Screening crystals that contain gallium by Debye temperature

To find a Debye temperature of 318 K, within 10 K, among 13 crystals that contain gallium, we evaluate the candidates one at a time with PBE in GPAW 26.7.0. The table below lists the mean atomic mass of each candidate, which is already known.

```
candidate              mean atomic mass (u)
Ga2BP3 (P3m1)                          40.5
BaAlGa (P-6m2)                         78.0
Ga2CdSe4 (I-4)                         81.1
AlGaInSb3 (Imm2)                       96.1
AlGaBiP (Pmm2)                         84.2
GaTlTe2 (I4/mcm)                      132.3
Ga2CdS4 (I-4)                          54.3
Ga3As2P (P3m1)                         65.0
Ga4As3P (Pmm2)                         66.8
GaAlP2 (P-4m2)                         39.7
AlGaAu (half-Heusler)                  97.9
LiGa2Ni (Heusler)                      51.3
GaB2SbAs2 (P3m1)                       60.5
```

The search draws on a trend among crystals that contain gallium: in earlier results, those with a higher mean atomic mass mostly show a lower Debye temperature.

We begin with Ga2CdSe4 and obtain 213 K. The value lies below the target, and Ga2CdS4, with a lower mean atomic mass of 54.3 u, comes next. The calculation yields 272 K. To raise the result, the next candidate is Ga2BP3, whose mean atomic mass of 40.5 u is lower. It gives 500 K. A linear estimate calls for a mean atomic mass of about 51.5 u. The nearest candidate still untried is LiGa2Ni, at 51.3 u, and its result is 375 K. The search finds no crystal that meets the target. Its rule and the data collected so far limit the mean atomic mass of the wanted crystal to the range from 51.3 u to 54.3 u, but the list of untried candidates contains none in that range. Ga2CdS4 gives the nearest value, 272 K.